Searching crystals that contain tantalum for a chosen transverse speed of sound

Here the goal is a transverse speed of sound of 2.87 km/s, to within 0.10 km/s, and the candidates are 12 crystals that contain tantalum. Using SevenNet-l3i5 in SevenNet, we calculate them one at a time.

From previous calculations, the candidates have these values of volume per atom:

```
candidate  structure  volume per atom (Å³)
Ta3Al3C5    P6_3/mmc                  11.3
TiTa2Co9       P-3m1                  12.0
TiTaNbC3          Pm                  11.0
TaPb2SbS6       C2/m                  25.0
SrTaNO2         P4mm                  13.7
ScTaO4            Pc                  11.3
TaPb2BiS6       C2/m                  25.6
Li2TaNbO6       P4/m                  11.7
LaTi2TaO8      I-4m2                  13.4
BaTaAsO2      P4/mmm                  17.9
Ta9FeCoS6        P-6                  18.2
TaNbN2         P-3m1                  11.0
```

Past results for crystals that contain tantalum point the way, since a larger volume per atom in these crystals has mostly come with a lower transverse speed of sound.

1. We start with TiTaNbC3, which comes out at 4.47 km/s.
2. The value lies above the target. A crystal with a larger volume per atom should help, so Ta9FeCoS6 (18.2 Å³) is next, giving 1.61 km/s.
3. Drawing a straight line through the last two points suggests a volume per atom of roughly 15.0 Å³. The nearest remaining candidate is SrTaNO2 (13.7 Å³), which gives 3.14 km/s.
4. The result is above the target, so we turn to a crystal with a larger volume per atom, namely BaTaAsO2 (17.9 Å³), which gives 2.90 km/s.

That matches the target of 2.87 km/s, so this crystal is the one the search was after.